Matching a required substitution energy within a set of zinc-doped crystals

The task: among 12 zinc-doped crystals, find one with a substitution energy of 2.82 eV, give or take 0.20 eV. Each candidate is calculated separately with r2SCAN, using the unnamed plane-wave code. Here is the distance to the site's neighbours of each candidate, taken from earlier calculations.

```
candidate     crystal structure                             defect  mean distance to neighbours (Å)
Al2In5Sb3As4                R3m         Zn-doped, cell of 42 atoms                           2.6200
SiO2                   P4_12_12         Zn-doped, cell of 24 atoms                           1.8737
MgGeO3                      R-3         Zn-doped, cell of 40 atoms                           2.1337
Li7Mg                     P-6m2         Zn-doped, cell of 48 atoms                           2.9435
Cu2O                      Pn-3m         Zn-doped, cell of 48 atoms                           1.9217
GaInSe2                       –  Zn-doped, sheet, cell of 32 atoms                           2.4936
TiAl2O5                    Cmcm         Zn-doped, cell of 48 atoms                           2.0299
LaCu2Si2                 I4/mmm         Zn-doped, cell of 25 atoms                           2.4872
Al5Mo                      R-3c         Zn-doped, cell of 36 atoms                           2.7767
Sc3InN                    Pm-3m         Zn-doped, cell of 35 atoms                           3.1082
Ti3In                  P6_3/mmc         Zn-doped, cell of 24 atoms                           2.8808
Al2Ga4PN5                  P3m1         Zn-doped, cell of 48 atoms                           2.0495
```

Among zinc-doped crystals, a larger distance to the site's neighbours has mostly gone with a lower substitution energy in earlier results, which tells us where to look.

We start with Zn-doped Sc3InN, which gives 0.68 eV.

Since the result is too low, Zn-doped Al5Mo comes next. Its distance to the site's neighbours of 2.7767 Å is smaller. The calculation gives 0.23 eV.

So Zn-doped Al5Mo did not behave as the rule of thumb predicts. The distance to the site's neighbours does not tell the whole story, but we continue the search. Since the result is too low, Zn-doped LaCu2Si2 comes next. Its distance to the site's neighbours of 2.4872 Å is smaller. The calculation gives 0.10 eV.

This time the rule of thumb failed: Zn-doped LaCu2Si2 took us further from the target. The distance to the site's neighbours alone does not decide the outcome. Being below the target, the result points to a smaller distance to the site's neighbours. For Zn-doped MgGeO3 (distance to the site's neighbours 2.1337 Å), the calculation gave 2.91 eV.

This crystal meets the target, and we have found it after four runs.